We calculate the change in volume per atom of 15 silver-doped crystals one by one with PBE in GPAW 26.7.0 until one reaches 4.108 % within 0.200 %.

The following table collects the distance to the site's neighbours of the candidates from earlier calculations.

```
candidate,crystal structure,defect,mean distance to neighbours (Å)
CoNiSi4,P4/mmm,"Ag-doped, cell of 24 atoms",2.51
SnPb2S3,P2_1/m,"Ag-doped, cell of 24 atoms",2.89
Mg3ZnO4,Pm-3m,"Ag-doped, cell of 32 atoms",2.28
ZnCdTe2,R3m,"Ag-doped, cell of 28 atoms",2.80
LiGa4Ru,P4/mmm,"Ag-doped, cell of 24 atoms",2.70
LuInAu2,Heusler,"Ag-doped, cell of 32 atoms",2.98
KMgAs,Pmmn,"Ag-doped, −3% biaxial strain in the (100) plane, cell of 24 atoms",2.78
Al4CuIr,I422,"Ag-doped, cell of 24 atoms",2.68
Si3GeO8,C2/m,"Ag-doped, cell of 36 atoms",2.02
MgZn3Cd2O6,P3m1,"Ag-doped, cell of 36 atoms",2.27
CaF2,fluorite,"Ag-doped, cell of 24 atoms",2.41
Na5AuSO2,P4/mmm,"Ag-doped, cell of 36 atoms",2.03
PdPtSi,half-Heusler,"Ag-doped, cell of 24 atoms",2.55
GaCuSe2,I-42d,"Ag-doped, cell of 32 atoms",2.61
Cu2ZnSnSe4,I-42m,"Ag-doped, cell of 32 atoms",2.62
```

The search relies on earlier results for silver-doped crystals, in which a larger distance to the site's neighbours mostly comes with a smaller change in volume per atom.

1. For Ag-doped LiGa4Ru, the first candidate, we get 2.307 %.
2. Too low. We therefore turn to Ag-doped CaF2, whose distance to the site's neighbours is smaller at 2.41 Å, and obtain 0.504 %.
3. Ag-doped CaF2 does not follow the rule of thumb: its result moves away from the target. Other factors besides distance to the site's neighbours play a part, and we keep searching. To bring the value up, we take Ag-doped Si3GeO8, a crystal with a smaller distance to the site's neighbours of 2.02 Å. The result is 4.230 %.

This crystal is the one the search looks for, so it ends here.